## Crystals that contain vanadium: selection of a candidate by Fermi velocity

Calculations with LDA, performed in CP2K 2026.2 for one candidate at a time, are used to find which of 12 crystals that contain vanadium has a Fermi velocity of 4.52 ×10⁵ m/s to within 0.10 ×10⁵ m/s. Earlier calculations provide the volume per atom for every candidate, as given in the following table.

| candidate | structure | volume per atom (Å³) |
|---|---|---|
| VSe | rock salt | 16.993 |
| VN | NiAs type | 8.247 |
| VAs | NiAs type | 14.304 |
| VO | rock salt | 8.559 |
| NaVSe2 | R-3m | 19.652 |
| VGe2Sb | R3m | 18.773 |
| VB2 | P6/mmm | 7.474 |
| VB | rock salt | 9.316 |
| VS | rock salt | 13.450 |
| VAsCl | P3m1 | 17.352 |
| V2CN | P4/mmm | 8.407 |
| VGaGe2 | R3m | 15.914 |

Since earlier results for crystals that contain vanadium show a lower Fermi velocity mostly where the volume per atom is larger, the candidates are chosen with this in view.

Starting with VGe2Sb, one obtains a Fermi velocity of 2.50 ×10⁵ m/s. As the result falls short of the target, the next candidate should have a smaller volume per atom. VS, at 13.450 Å³, is chosen and yields 3.54 ×10⁵ m/s. A linear estimate from the two latest results gives a volume per atom of approximately 8.434 Å³. Of the candidates not yet calculated, V2CN lies nearest at 8.407 Å³, and it yields 4.80 ×10⁵ m/s. A linear estimate from the last two results places the target near a volume per atom of 9.528 Å³. The nearest remaining candidate is VB, with 9.316 Å³, which yields 4.55 ×10⁵ m/s. The search among the crystals is therefore complete, with this crystal meeting the target of 4.52 ×10⁵ m/s.